The biaxial strain in the (0001) plane is sought at which NbCrSiC (R3m) has a mean nearest-neighbour distance of 2.1590 Å (tolerance 0.0006 Å). Runs are done with PBEsol in VASP. No settings other than -2.4, -1.6, -0.8 and 0 % can be run.

The first run, at 0 %, gives 2.1634 Å.

The result so far is too high, and stretching a crystal usually moves its atoms apart. On that basis the search continues with -0.8 %, which returns 2.1588 Å.

This agrees with the target within tolerance, which ends the search.

Exactly 2.1590 Å would correspond to about -0.765 %, by interpolation between runs.